The goal is a minimum direct gap of 1.82 eV for GaN (wurtzite), with a tolerance of 0.03 eV, and the setting we vary is the biaxial strain in the (10-10) plane. Each run is an r2SCAN calculation in the unnamed code. We can only run the calculation at a fixed set of settings, namely 0, +1, +2 and +3 %.

We start at 0 % and get 2.35 eV. So the opening run was at the edge of the range, and it gave too high a value. There is no room to go further out, which means every remaining candidate is on one side. We take +1 % next and get 2.18 eV. A linear estimate from the last two points puts the target near +3.1 %. So we go to +3 %, the closest available setting, and get 1.83 eV. That meets the target of 1.82 eV within the tolerance. The search took three runs in total.